For LaPd3 (Cu3Au type), the Fermi velocity depends on the biaxial strain in the (001) plane. The search seeks a Fermi velocity of 6.94 ×10⁵ m/s, within 0.01 ×10⁵ m/s. The calculations use Quantum ESPRESSO with PBEsol. Calculations are available only at -3.6, -2.4, -1.2 and 0 %.

The first run, at 0 %, gives 7.24 ×10⁵ m/s. A result that is too high at an extreme setting leaves settings on one side only. The search therefore continued with −2.4 %. This run gave 7.08 ×10⁵ m/s.

The last two runs define a straight line. It meets the target at about −4.5 %. The next run is at −3.6 %, the nearest setting. The result is 6.94 ×10⁵ m/s. This is close enough to the target. The search took three runs in all.